Tuning the lattice parameter c of WMoN2 (P-3m1) by pressure

This workflow looks for the pressure that brings the lattice parameter c of WMoN2 (P-3m1) to 5.7542 Å, allowing a deviation of 0.0030 Å, and answers the question with PBE calculations in CP2K. Calculations are limited to a fixed set of settings, namely 0, 4, 8 and 16 GPa.

Starting at 4 GPa, the workflow obtains 5.7368 Å. The latest result is too low. The next setting is taken from the side indicated by the fact that pressure usually shortens the lattice parameters, so the search proceeds to 0 GPa, where the value is 5.7530 Å. The value is close enough to the target, and the workflow ends the search at this point.